PET-OMAD-S calculations in UPET, one candidate at a time, are used to find which of 11 crystals of three elements has a bulk modulus of 211.3 GPa to within 8.0 GPa.

Each candidate's volume per atom is already known from earlier calculations, as listed below.

```
candidate         volume per atom (Å³)
TiRu2Si (P4/mmm)                  13.1
Al2AsP (Pmn2_1)                   21.6
TiMoN (P2_1/c)                    11.9
LiHfGa (P-6m2)                    16.4
HfTi4N5 (R-3m)                     9.7
Ba4SeS3 (Pm-3m)                   32.8
TiAl2Cu (R3m)                     14.8
LaNbO4 (C2/c)                     14.0
Ba3SrCl8 (Pm-3m)                  30.7
PtSnO4 (P2/m)                     11.5
AlGa4P5 (R3m)                     20.2
```

The choice of candidates follows a trend seen earlier for crystals of three elements. Those with a larger volume per atom mostly have a lower bulk modulus.

First candidate: LaNbO4, bulk modulus 116.9 GPa.

Too low, so a crystal with a smaller volume per atom is next: HfTi4N5 (volume per atom 9.7 Å³). It gives 263.2 GPa.

From the last two results on a straight line, the target lies at about 11.2 Å³ in volume per atom. The run on PtSnO4 (11.5 Å³) gives 205.4 GPa.

This crystal meets the target within the tolerance. The search stops here.